# Finding the biaxial strain in the (001) plane that gives InP (zinc blende) a set density

SevenNet calculations with SevenNet-l3i5+D3(BJ) guide the search. The target is a density of 4.67 g/cm³ for InP (zinc blende), within 0.01 g/cm³. We vary the biaxial strain in the (001) plane. Our data set gives results at -1.2, 0, +1.2 and +2.4 % only.

The first run, at 0 %, gives 4.73 g/cm³. Here stretching a crystal usually lowers its density. Our result is too high, so +1.2 % is the sensible next step. It yields 4.67 g/cm³. We are within the tolerance now, and the search stops after two runs.